A search among crystals of three elements for a given maximum zone-centre phonon frequency without LO shift

Which of 9 crystals of three elements has a maximum zone-centre phonon frequency without LO shift of 252 cm⁻¹, within 30 cm⁻¹? To find out, we calculate the maximum zone-centre phonon frequency without LO shift for one candidate after another with SevenNet-l3i5 in SevenNet 0.13.0.

The table below collects the mean nearest-neighbour distance for every candidate, taken from earlier calculations.

```
candidate  structure  mean nearest-neighbour distance (Å)
Ni2ReSi      Heusler                               2.5167
Sc5InN6         C2/m                               2.2632
NiIrSi4         R-3m                               2.3766
ScBN2           P3m1                               1.6860
Sr2NF          Fd-3m                               2.6376
WSbO5           Pnma                               1.9358
In5BN6            Cm                               1.9187
Sc6BiSb        P-6m2                               3.1866
CaCuS2        P4/mmm                               2.4790
```

Among crystals of three elements, a larger mean nearest-neighbour distance has mostly gone together with a lower maximum zone-centre phonon frequency without LO shift in earlier results. We use this to choose the next candidate.

1. The search begins with Sc6BiSb, at 206 cm⁻¹.
2. Below target. The next choice is Ni2ReSi, with a smaller mean nearest-neighbour distance of 2.5167 Å. Its result is 175 cm⁻¹.
3. With Ni2ReSi the value moved the wrong way, so factors other than the mean nearest-neighbour distance must play a part. The search goes on. Because the result is too low, we choose NiIrSi4 next, whose mean nearest-neighbour distance of 2.3766 Å is smaller. Its value is 295 cm⁻¹.
4. A straight line through the last two results puts the target at a mean nearest-neighbour distance of about 2.4268 Å. Of the remaining candidates, CaCuS2 comes nearest with 2.4790 Å, and it gives 256 cm⁻¹.

With this result the search is complete, as this crystal is the one we set out to find.